The task is to find the biaxial strain in the (001) plane that brings the density of Sr2PdO3 (Immm) to 5.47 g/cm³, within 0.02 g/cm³. Each run is a calculation with PBE in CP2K 2026.2. The allowed settings are 0, +1.2, +2.4 and +3.6 %, and no others.

We begin at 0 %. The result is 5.78 g/cm³. We have a value that is too high. It is known that stretching a crystal usually lowers its density. That points the search toward +2.4 %. With +2.4 % we obtain 5.57 g/cm³.

A linear estimate from the last two runs gives about +3.5 %. The nearest setting we can use is +3.6 %. There the value is 5.47 g/cm³. This lies within the tolerance, so we are done.

All runs from this exercise are collected in the following table. The order is the order of calculation.

```
strain (%)	density (g/cm³)
0	5.78
2.4	5.57
3.6	5.47
```